We are looking among 12 crystals that contain selenium for one with a band gap of 3.968 eV, to within 0.080 eV. Each candidate is calculated separately with rSCAN in GPAW. The atomic positions and cell shapes used here were obtained earlier with PBEsol. Each candidate's mean atomic mass is known in advance and given below.

```
candidate   structure  mean atomic mass (u)
LuTaSe4         P-4m2                 112.0
CdCu2SiSe4        I-4                  72.9
Cd2TeSe         P-6m2                 107.8
Cs2CdSeSO6        R3m                  53.2
Sn4SeS7           R3m                  64.9
GeTeSe4          Cmmm                  86.0
TaInSeS          Pmm2                 101.7
MgZnCd2Se4       P3m1                  78.8
KSe3Cl            R3m                  62.3
MgCd2SeS2        Imm2                  65.4
InGeSbSe4       I-4m2                  89.3
GaCuSe2         I-42d                  72.8
```

For crystals that contain selenium, earlier results show a band gap that is mostly smaller where the mean atomic mass is higher. We let this guide which candidate to try. We start with LuTaSe4, which gives 0.000 eV. Below target, so we go to KSe3Cl, whose mean atomic mass is lower at 62.3 u. Result: 0.886 eV. To bring the value up we choose a lower mean atomic mass: Cs2CdSeSO6 has 53.2 u and gives 3.949 eV. This is within the tolerance, so the search ends with this crystal after three runs.